Matching a wanted maximum zone-centre phonon frequency without LO shift among crystals that contain calcium

This report tracks a search among 11 crystals that contain calcium for a maximum zone-centre phonon frequency without LO shift of 423 cm⁻¹ within 10 cm⁻¹, using PET-OMAD-S in UPET 0.3.1, one candidate per run. The candidates and their known mean atomic masses are listed below.

```
candidate   structure  mean atomic mass (u)
Ba2CaReS6        I4/m                    69
CaMgSi         P4/nmm                    31
CaPbS2           R-3m                    78
CaRu2Ge2       I4/mmm                    77
Ca2ZnCl2O2     I4/mmm                    35
CaGa2P2      P6_3/mmc                    48
CaS         rock salt                    36
CaH2             Pnma                    14
CaGa2As2         R-3m                    66
Ca4As2O        I4/mmm                    47
CaNi2As2       I4/mmm                    61
```

Earlier results for crystals that contain calcium show that those with a higher mean atomic mass mostly have a lower maximum zone-centre phonon frequency without LO shift. This guides the choice.

1. Run 1, Ca2ZnCl2O2: 599 cm⁻¹.
2. Too high. We move to a higher mean atomic mass and take CaGa2P2 (48 u), which gives 308 cm⁻¹.
3. A straight line through the last two results puts the target at a mean atomic mass of about 43 u. Of the remaining candidates, Ca4As2O comes nearest (47 u) and gives 428 cm⁻¹.

This is the crystal that was looked for, and the search ends.